Choice of the pressure for a prescribed volume per atom of AlS (P6_3/mmc)

Objective: the pressure at which AlS (P6_3/mmc) has a volume per atom of 20.19 Å³, to within 0.10 Å³. Method: r2SCAN+D3(BJ) as implemented in the unnamed code. Calculations are available only at the following settings: 0, 1.5, 3 and 6 GPa.

Starting at 0 GPa, the calculation returns 21.72 Å³. The current value is too high. Since pressure lowers the volume per atom, the next run uses 3 GPa and gives 20.18 Å³. This lies within the tolerance, and the search ends.